For CdZnS2 (P-4m2), the task is to find the biaxial strain in the (001) plane at which the density comes to 4.48 g/cm³, give or take 0.01 g/cm³. The runs were done with Stillinger-Weber in LAMMPS. One thing to be aware of is that the setting cannot be varied freely. Runs are possible at -2.4, -1.2, 0, +1.2 and +2.4 % and at no other values.

At -2.4 %, the starting point, the result is 4.65 g/cm³. The current result is too high, and stretching a crystal usually lowers its density. Putting those two together, the next setting to try was -1.2 %. It gave 4.59 g/cm³.

If the value changed linearly, the target would be reached near +1.0 %. So the next run is at +1.2 %, the nearest setting available, giving 4.48 g/cm³. Since this is within the tolerance, the search is finished, with three runs in total.

Here are the same runs again as a table, in the order they were done.

| strain (%) | density (g/cm³) |
|---|---|
| -2.4 | 4.65 |
| -1.2 | 4.59 |
| 1.2 | 4.48 |